Using PBE in VASP 6.6.1, we searched for the biaxial strain in the (0001) plane at which the density of Na2TaNbO6 (R3) equalled 5.393 g/cm³ within 0.020 g/cm³. The available settings were -3, -1.5, 0, +1.5 and +3 %, and no calculations were made between or beyond them.

At 0 %, the first calculation gave 5.628 g/cm³. At this stage the value was too high. It is known that stretching a crystal usually lowers its density. The search therefore continued with +3 %, and the result was 5.396 g/cm³. The value was within the tolerance of the target, which ended the search.